Among 12 films with (010) faces, we search for one with a net spin moment per atom of 0.642 μB within 0.020 μB. Candidates are computed one by one using PBEsol in Quantum ESPRESSO 7.5. Previously calculated values of the density of states near the Fermi level for all candidates are collected in the table that follows.

| candidate | crystal structure | film | DOS within 0.2 eV of the Fermi level (states/eV per atom) |
|---|---|---|---|
| CrFeAs2(010) | Pmc2_1 | 18.1 Å | 0.7 |
| Ga2Fe3B10(010) | – | 8 Å, Ga at the surface | 0.3 |
| Fe4Ni(010) | Fmmm | 7.8 Å | 1.0 |
| Zr4CrN5(010) | Immm | 6.8 Å | 0.3 |
| Ti2Ru2SeO7(010) | – | 13 Å, Se at the surface | 0.6 |
| Ti2VSi2Ge(010) | – | 9 Å, V at the surface | 0.8 |
| V2CoSe4(010) | C2/m | 5.0 Å | 0.6 |
| Nb2CrCN2(010) | Imm2 | 6.5 Å | 0.5 |
| Co3PdPt2O6(010) | C2/m | 12.7 Å | 0.4 |
| MnMo(010) | Cmmm | 12.7 Å | 1.1 |
| MnW(010) | Cmmm | 12.8 Å | 1.0 |
| TaCrO4(010) | Cmmm | 9.8 Å | 0.2 |

For films with (010) faces, earlier results show that a higher density of states near the Fermi level mostly goes with a larger net spin moment per atom. This trend guides the choice of the next candidate.

For Fe4Ni(010), the first candidate, the calculated net spin moment per atom is 2.181 μB.

Since the value is too high, Ga2Fe3B10(010) is tried next, having a lower density of states near the Fermi level of 0.3 states/eV per atom. It yields 0.094 μB.

From a straight line through the two latest points, the target lies near a density of states near the Fermi level of 0.5 states/eV per atom. We calculate Nb2CrCN2(010), at 0.5 states/eV per atom, and obtain 0.351 μB.

The linear estimate for density of states near the Fermi level is about 0.7 states/eV per atom. Of the remaining candidates, CrFeAs2(010) (0.7 states/eV per atom) is nearest and returns 0.643 μB.

This crystal is the one sought, and the search ends after four runs.